Which of 13 crystals of space group Pm-3m has a density of 8.025 g/cm³, within 0.600 g/cm³? To answer this, the candidates are calculated one at a time with r2SCAN in VASP.

The table below lists the mean atomic mass of each candidate. These values are already known.

```
candidate  mean atomic mass (u)
TiO                        31.9
Lu                        175.0
I                         126.9
Ir                        192.2
Cu                         63.5
Hf                        178.5
Cd                        112.4
Cs4Zn                     119.4
Os                        190.2
Bi                        209.0
Pt                        195.1
Sc3ReBi                   106.0
Hg                        200.6
```

Earlier results for crystals of space group Pm-3m show that those with a higher mean atomic mass mostly have a higher density. This guides the choice. TiO is the first candidate. Its density is 4.743 g/cm³. This lies below the target. A crystal with a higher mean atomic mass is tried next: Cu, at 63.5 u. The result is 7.904 g/cm³. So this crystal meets the target of 8.025 g/cm³. The search stops.